## Finding a crystal with a wanted density among crystals of space group Immm

Which of 11 crystals of space group Immm has a density of 7.058 g/cm³, within 0.100 g/cm³? The density is calculated with RPBE in SIESTA, one candidate at a time.

The mean atomic mass of each candidate is already known:

| candidate | mean atomic mass (u) |
|---|---|
| Al2Ni | 38 |
| HfTiSi2O8 | 34 |
| Li2PdO2 | 30 |
| ZrSi2SnO8 | 33 |
| HfSi2SnO8 | 40 |
| Zr2HfTi2N5 | 53 |
| HfTi4N5 | 44 |
| Zr4HfN5 | 61 |
| ZrHfSi2O8 | 38 |
| Sc2InN3 | 41 |
| La3Sn2N3O4 | 63 |

Within crystals of space group Immm, mean atomic mass and density mostly rise together in earlier results, with a higher mean atomic mass giving a higher density. This guides which candidate comes next. First up is Zr2HfTi2N5, with a result of 7.687 g/cm³. That is too high, so a crystal with a lower mean atomic mass comes next: HfTi4N5, with 44 u. It gives 7.075 g/cm³. This crystal meets the target within the tolerance, which ends the search.